The aim is to find the biaxial strain in the (001) plane at which Nb4AsP3 (Pmm2) has a volume per atom of 16.564 Å³, within 0.040 Å³. The runs use r2SCAN in GPAW 26.7.0. Calculations are available only at -2, -1, 0, +1 and +2 %.

The search starts at 0 %. This gives 16.360 Å³.

The result so far was too low. Since stretching a crystal usually gives it more volume, the next run used +2 %. It gave 16.731 Å³.

By a linear estimate, the target lies at about +1.1 %. The run is made at +1 %, the nearest possible setting. It yields 16.541 Å³.

This is within the tolerance, and the search ended.

The following table summarizes the runs. Their order is the order in which they were made.

| strain (%) | volume per atom (Å³) |
|---|---|
| 0 | 16.360 |
| 2 | 16.731 |
| 1 | 16.541 |